## Finding the right pressure for a target minimum direct gap in GaN (zinc blende)

My question here is simple: what pressure brings the minimum direct gap of GaN (zinc blende) to 2.384 eV, give or take 0.008 eV? To find out, I ran LAK calculations in VASP. The settings available to me were limited to 0, 1.5, 3 and 4.5 GPa.

At 0 GPa, the result is 2.329 eV. Because I had started at an extreme setting and fallen short, there was only one direction left to go. I moved to 3 GPa and obtained 2.434 eV. A straight line through the last two runs reaches the target at about 1.6 GPa. The nearest setting available is 1.5 GPa, and it gives 2.383 eV. That result lies within the tolerance, so three runs were all it took.